## Which of the films with (010) faces has the wanted ionisation energy

Goal: an ionisation energy of 4.523 eV, within 0.080 eV. Candidates: 11 films with (010) faces. Method: PBEsol in VASP, one candidate per run. The table below gives the mean nearest-neighbour distance for each candidate. The values come from earlier calculations.

```
candidate         crystal structure    film  mean nearest-neighbour distance (Å)
LaTaO4(010)                  Cmc2_1   7.3 Å                                 2.02
LiLa2TaO6(010)               P2_1/c  11.5 Å                                 2.03
MgCd3Se2S2(010)                  Cm  10.5 Å                                 2.49
ZnCdSe2(010)                     Cm   8.3 Å                                 2.45
Cs2Te(010)                     Pnma   8.6 Å                                 3.61
AlInB2Sb4(010)                   Cm  10.1 Å                                 2.38
In3Sb2As(010)                  Imm2  20.3 Å                                 2.70
MgZnO2(010)                      Cm   6.5 Å                                 1.91
SiGeO4(010)                    Cmmm   9.2 Å                                 1.80
ScInN2(010)                    C2/m   6.5 Å                                 2.12
Mg2ZnHg2Te5(010)                 Cm   9.0 Å                                 2.70
```

For films with (010) faces, those with a larger mean nearest-neighbour distance mostly have a lower ionisation energy. This guides the choice. First candidate: MgZnO2(010). Result: 5.707 eV. Too high. Next is ZnCdSe2(010), whose mean nearest-neighbour distance is larger (2.45 Å). The result is 5.795 eV. ZnCdSe2(010) went the wrong way, against the rule of thumb. The mean nearest-neighbour distance alone does not decide the result. We continue. We're above the target, so we pick In3Sb2As(010), whose mean nearest-neighbour distance of 2.70 Å is larger. That gives 4.561 eV. This crystal fits. The search stops here.